We have 14 crystals that contain silicon. We want one with an electronic permittivity of 10.871, give or take 0.300. Each candidate is calculated separately with r2SCAN in the unnamed code. Before these calculations, the crystal structures had been relaxed. The method for that was PBEsol. We start from what earlier calculations give us. That is the minimum direct gap of every candidate, listed below.

```
candidate        minimum direct gap (eV)
ZrSi2N4 (R3m)                        2.6
Si2SnC3 (Imm2)                       1.5
SiC (wurtzite)                       4.5
Si3N4 (P6_3/m)                       5.2
HfSi2N4 (R3m)                        2.8
Si3N4 (P31c)                         5.4
MgSiN2 (I-42d)                       4.3
Zr3Si3N8 (P-6)                       2.5
YScSi2O7 (C2)                        5.6
MgSiN2 (R-3m)                        6.0
Ti2Si3C5 (P3m1)                      1.5
MgSiN2 (Pna2_1)                      5.1
SiC (P3m1)                           3.5
HfSiC2 (P6_3mc)                      1.3
```

Among crystals that contain silicon, earlier results link the two properties. A larger minimum direct gap mostly comes with a lower electronic permittivity. That guides the next choice.

First up is Si3N4 (P6_3/m), which gives 4.019.

We fell short. So we pick HfSiC2, which has a smaller minimum direct gap of 1.3 eV. The result is 11.046.

That result falls inside the tolerance. The search ends here with this crystal, after two runs.